For TaMo3Se2S6 (Pm), the biaxial strain in the (001) plane is sought at which the density comes to 6.24 g/cm³ (within 0.02 g/cm³). The runs use GFN1-xTB in tblite. The accessible settings are limited to -2, -1, 0, +1 and +2 %.

Starting at 0 %, the result is 6.35 g/cm³. +2 % is chosen next, because the value is too high and stretching a crystal usually lowers its density. It gives 6.13 g/cm³. A straight line through the last two runs reaches the target at about +1.0 %. The nearest available setting is +1 %, which gives 6.24 g/cm³. This lies within the tolerance of the target, so no further run is needed. Total: three runs.